**Finding the share of Zn replaced by Mg that gives Zn2GeSnN4 (Pc) a chosen transverse speed of sound**

Here the transverse speed of sound of Zn2GeSnN4 (Pc) should come out at 3.64 km/s, within 0.02 km/s. The unknown is the share of Zn replaced by Mg. We search for it with PET-OMat-S runs in UPET 0.3.1. Runs are only possible at 25, 50, 75 and 100 %.

Run one, at 50 %, returns 3.71 km/s. That is too high. One run cannot show which way to go, so we try a second setting, at 75 %. It gives 3.84 km/s. From the last two runs, a linear estimate gives roughly 37 %. The closest setting we can use is 25 %. There the value is 3.60 km/s. The target of 3.64 km/s lies between the results for 25 % and 50 %. These are neighbouring settings. Neither result is within the tolerance. The closest is 25 %, at 3.60 km/s. A straight line between the two reaches the target at about 34 %.